### Share of Sc replaced by Zr and the density of Sc4GaIn (P-6m2)

At which share of Sc replaced by Zr does the density of Sc4GaIn (P-6m2) reach 4.6 g/cm³, within 0.1 g/cm³? PBE calculations in VASP are used to find out. Runs are available only at 0, 25, 50, 75 and 100 %.

We begin at 50 % and obtain 5.8 g/cm³. Too high, but one run gives no direction. A second run at 100 % yields 7.1 g/cm³.

From the last two runs, a straight line places the target at roughly 4 %, so the nearest available setting, 0 %, is run next and gives 4.6 g/cm³. This is within the tolerance, and the search ends.

The runs described above are summarized below in chronological order.

\begin{tabular}{lr}
\hline
share replaced (\%) & density (g/cm³) \\
\hline
50 & 5.8 \\
100 & 7.1 \\
0 & 4.6 \\
\hline
\end{tabular}